Target: a Fermi velocity of 7.382 ×10⁵ m/s for InAu2Pd (P4/mmm), within 0.010 ×10⁵ m/s. Variable: biaxial strain in the (001) plane. Method: PW91 in Quantum ESPRESSO 7.5. Structural relaxation was done in advance, with PBEsol. Only the settings -3, -2, -1 and 0 % are accessible to the calculations.

Starting point: -1 %, with a result of 7.201 ×10⁵ m/s. Too low. A second run at -2 % is needed to see which way the value moves. It gives 7.289 ×10⁵ m/s.

A straight line through the two latest results gives about -3.1 %. The nearest setting that can be used is -3 %. It gives 7.386 ×10⁵ m/s. This meets the target of 7.382 ×10⁵ m/s within the tolerance, and the search is complete after three runs.